Among 11 crystals of space group R3m, one is sought whose electronic permittivity equals 5.6 within 0.2. Each candidate is calculated in turn with PBEsol in VASP 6.6.1.

The table below lists the band gap of each candidate, taken from earlier calculations.

<table>
<tr><th>candidate</th><th>band gap (eV)</th></tr>
<tr><td>NaPCO</td><td>2.509</td></tr>
<tr><td>ScBN2</td><td>2.458</td></tr>
<tr><td>CuSeCN</td><td>1.821</td></tr>
<tr><td>Ca3AsPO8</td><td>4.368</td></tr>
<tr><td>AlCdPS</td><td>1.787</td></tr>
<tr><td>KCNO</td><td>4.430</td></tr>
<tr><td>NaCNO</td><td>4.388</td></tr>
<tr><td>SrTiO3</td><td>1.908</td></tr>
<tr><td>LiCNO</td><td>4.653</td></tr>
<tr><td>VCu3SeS3</td><td>0.956</td></tr>
<tr><td>Ca2TeSe</td><td>2.524</td></tr>
</table>

In earlier results for crystals of space group R3m, those with a larger band gap mostly had a lower electronic permittivity. The search relies on this trend when choosing candidates.

The calculation for ScBN2, the first candidate, gives 7.9. The value exceeds the target. The next choice is NaCNO, which has a larger band gap of 4.388 eV, and the calculation gives 2.2. The value falls short of the target. The next choice is NaPCO, which has a smaller band gap of 2.509 eV, and the calculation gives 3.0. The search ended without a match. Judging from the results so far and the rule that guided the search, the sought crystal should have a band gap between 2.458 eV and 2.509 eV, but none of the untried candidates falls in that range. The closest result, 7.9, belonged to ScBN2.